Among 11 crystals of four elements, we looked for one with an effective hole mass of 0.473 mₑ, within 0.060 mₑ. The effective hole mass was calculated with PBEsol in FLEUR, candidate by candidate. Before these calculations, the structures were relaxed with HSE06. The band gap of every candidate was already known from earlier calculations. Here they are.

```
candidate,structure,band gap (eV)
LaYGa2O6,R32,3.85
BeCdSi2As4,I-4,1.07
ScTaSn2O6,Fm-3m,1.78
AlCdPS,R3m,1.70
La2ScAlO6,C2/m,3.96
Mg5HgSe2S4,P3m1,1.19
Lu2CdSiO6,R-3,3.08
LuMgNO,P4/mmm,0.81
Lu2ScAlO6,C2/m,3.83
Ga2CuPS2,I-4m2,0.36
ScCdPS,R3m,1.70
```

For crystals of four elements, earlier data linked band gap and effective hole mass. A larger band gap mostly came with a larger effective hole mass. That guided which candidate we tried.

The first candidate was Ga2CuPS2. Its effective hole mass came out as 0.265 mₑ. This was too low. We picked LuMgNO, with a larger band gap of 0.81 eV. The result was 0.242 mₑ. The result for LuMgNO moved away from the target. This went against the rule of thumb. So band gap was not all that counted. The search went on. Since the value lies below the target, we move to a larger band gap and take Mg5HgSe2S4, at 1.19 eV. It yields 0.457 mₑ. That result lay within the tolerance. This was the crystal looked for, found after three runs.